**Targeting a prescribed pressure of Pd (fcc) via the volume per atom**

Objective: the volume per atom at which Pd (fcc) has a pressure of 3 GPa, to within 1 GPa. Method: PBE0 as implemented in VASP. Calculations are available only at the following settings: 13.865, 14.454, 14.75 and 15.045 Å³.

At 15.045 Å³, the initial calculation yields −1 GPa.

The current value is too low. Since a smaller volume means a higher pressure, the next run uses 14.75 Å³ and gives 3 GPa.

This meets the target of 3 GPa within tolerance, and the search stops.